**Screening crystals that contain nitrogen for a target density**

The question here is which of 11 crystals that contain nitrogen has a density of 10.39 g/cm³, within 0.30 g/cm³. The density is calculated for one candidate at a time with PBEsol in Quantum ESPRESSO 7.5. For all candidates the mean atomic mass is known in advance, as the following table shows.

```
candidate,mean atomic mass (u)
Ca2CdC3N6 (C2/m),26
AlB3P2N2 (P3m1),19
Al3In2N5 (R3m),38
AlIn2P2N (Pm),55
AlBAsN (Pmc2_1),32
NbMo3C2N2 (Pmm2),54
TiMo4N5 (R-3m),50
TaNb2CN2 (Immm),68
WMoN (Imma),98
Hf2SN2 (Immm),83
Sc2GaN3 (Cmc2_1),34
```

The choice is guided by earlier results for crystals that contain nitrogen, where the density is mostly higher when the mean atomic mass is higher. Beginning with TiMo4N5, the workflow obtains a density of 8.59 g/cm³. The result falls short of the target, so the search moves to TaNb2CN2, whose mean atomic mass of 68 u is higher. It gives 10.55 g/cm³. This crystal is therefore the one the search was looking for, and the search ends after two runs.